**A crystal with the wanted bulk modulus, picked from crystals of space group P6_3/mmc**

This search goes through 12 crystals of space group P6_3/mmc looking for a bulk modulus of 19.1 GPa (tolerance 3.0 GPa). Each candidate is calculated on its own, using r2SCAN in GPAW. The table below gives the volume per atom of each candidate, taken from earlier calculations.

| candidate | volume per atom (Å³) |
|---|---|
| KLiS | 22.736 |
| NaBeAs | 18.764 |
| Li2S | 15.773 |
| CsBr | 60.920 |
| AlN | 9.771 |
| Si | 20.219 |
| CsF | 32.827 |
| NaAuTe | 26.680 |
| RbLiS | 25.191 |
| CsLiS | 27.943 |
| TiGe | 21.326 |
| Al | 15.993 |

For crystals of space group P6_3/mmc, past results show volume per atom and bulk modulus mostly moving in opposite directions: a larger volume per atom, a lower bulk modulus. That steers the search.

We started with CsBr. Its bulk modulus comes out at 8.9 GPa. That falls short. Trying a smaller volume per atom with CsF (32.827 Å³) gives 19.5 GPa. Good enough. CsF comes out at 19.5 GPa, so we stop here after two runs.